# Which pressure brings YTlAu2 (Heusler) to the wanted lattice parameter a

Here is how I looked for the pressure that brings the lattice parameter a of YTlAu2 (Heusler) to 6.9524 Å, within 0.0020 Å. All runs used PBEsol in VASP. Only 0, 0.5, 1 and 1.5 GPa are available as settings for these runs.

First I tried 0 GPa and got 6.9571 Å.
With the current value too high, and given that pressure usually shortens the lattice parameters, the sensible next step was 1 GPa. It produced 6.9329 Å.
The results at 0 GPa and 1 GPa bracket the target, so 0.5 GPa came next. That gave 6.9449 Å.
Neither of the adjacent settings 0 GPa and 0.5 GPa gets within the tolerance, although 6.9524 Å lies between what they give. The best of them is 0 GPa, with 6.9571 Å. By linear interpolation the target would be reached at about 0.19 GPa, which is not one of the available settings.